For MgCdTe2 (P3m1), the biaxial strain in the (0001) plane is varied until the volume per atom comes to 34.2 Å³ within 0.1 Å³, with each run calculated by PBE+D3(BJ) in GPAW 26.7.0. The available settings are -1.6, -0.8, 0, +0.8 and +1.6 %, and runs at settings in between are not possible.

The search begins at 0 %, which gives 33.6 Å³.

So far the result is too low. It is known that stretching a crystal usually gives it more volume. Following this, the search moves to +1.6 % and obtains 34.2 Å³. This lies within the tolerance, so the search ends here.